Runs with LAK in VASP are used to locate the share of In replaced by Sc at which the Debye temperature of InN (rock salt) equals 506.1 K, within 10.0 K. Settings that can be run are limited to 0, 25, 50, 75 and 100 %.

The first calculation, at 0 %, yields 483.1 K. The starting setting was the end of the available range, and its value was too low. The search can move in one direction only. Next: 25 %, giving 533.2 K. The target 506.1 K falls between the results of the neighbouring settings 0 % and 25 %. Neither is within tolerance. Best available: 0 %, 483.1 K. By linear interpolation the target would be reached near 11 %.